Among 14 crystals that contain titanium, we look for a formation energy of -1.615 eV/atom with a tolerance of 0.040 eV/atom. The formation energy of each candidate is calculated with PBE+D3(BJ) in the unnamed plane-wave code, one at a time. Before choosing, we collect what is already known. Earlier calculations provide the mean nearest-neighbour distance for each candidate:

| candidate | structure | mean nearest-neighbour distance (Å) |
|---|---|---|
| TiSn3SeS7 | Cm | 2.50 |
| Ti2V2SeS7 | P3m1 | 2.38 |
| Zr3Hf4TiS16 | P-3m1 | 2.51 |
| ZrTiTe2Se2 | Pm | 2.65 |
| TiS2 | CdI2 type | 2.41 |
| TiO2 | fluorite | 2.08 |
| Ti4BrN4Cl3 | Fmm2 | 2.16 |
| Ti2AlPd3Cl2 | I-4m2 | 2.48 |
| TiTeSe | P3m1 | 2.61 |
| Ti2SnS6 | P-3m1 | 2.47 |
| TiPtTe2Se2 | P3m1 | 2.61 |
| Ti3ReS8 | Pmm2 | 2.40 |
| TiSeS | P3m1 | 2.45 |
| TiVSnS6 | Cm | 2.40 |

To decide which candidate to try, we use what is known about crystals that contain titanium. Earlier results show that those with a larger mean nearest-neighbour distance mostly have a higher formation energy.

1. Candidate 1 is TiSn3SeS7, with a calculated formation energy of -0.679 eV/atom.
2. This is too high, so the next candidate should have a smaller mean nearest-neighbour distance. We take Ti4BrN4Cl3, whose mean nearest-neighbour distance is 2.16 Å. It gives -1.591 eV/atom.

The value is within the tolerance. This crystal is therefore the one sought, and the search ends after two runs.